## Adjustment of the density of Y3ZnTlP4 (P-43m) by variation of pressure

The aim is to find the pressure at which the density of Y3ZnTlP4 (P-43m) reaches 4.22 g/cm³, within 0.01 g/cm³. This is determined by calculations with PBE in GPAW 26.7.0. Runs can be carried out at 0, 1, 2 and 3 GPa and at no other settings.

Starting at 0 GPa gave 4.03 g/cm³.

It is known that pressure raises the density. Because the current value is too low, 2 GPa was chosen next, and it yielded 4.22 g/cm³. The target of 4.22 g/cm³ is thereby met within the tolerance, and the search was stopped.